Problem: which of the 12 crystals of three elements has an effective electron mass of 0.12 mₑ, to within 0.03 mₑ? The effective electron mass is calculated with r2SCAN+D3(BJ) in VASP 6.6.1, one candidate at a time. Earlier calculations give the band gap of each candidate, listed below.

| candidate | band gap (eV) |
|---|---|
| SbTeI (P2_1/c) | 1.1 |
| In2Se2S (P-3m1) | 0.5 |
| Al4PN3 (P-6m2) | 1.6 |
| W3MoS12 (P4) | 1.1 |
| Bi2Te2S (R-3m) | 0.6 |
| Ga3InSe4 (P2_1/m) | 1.2 |
| Al2SbAs (P-4m2) | 1.1 |
| H2C7S6 (P-1) | 1.2 |
| BiSbS4 (Cm) | 1.3 |
| RbLaO2 (R-3m) | 3.9 |
| Bi3SbS8 (Cm) | 1.4 |
| Ge2H2O3 (R-3) | 4.9 |

Earlier results for crystals of three elements show that those with a larger band gap mostly have a larger effective electron mass. This guides the choice.

The calculation for RbLaO2, taken first, gives 0.67 mₑ.

The result is too high, so a crystal with a smaller band gap comes next: Al4PN3, with a band gap of 1.6 eV. It gives 0.26 mₑ.

Linearly, the target corresponds to a band gap of about 0.8 eV. Among the remaining crystals, Bi2Te2S, with 0.6 eV, is nearest. It gives 0.11 mₑ.

That matches the target within the tolerance, and the search is complete after three runs.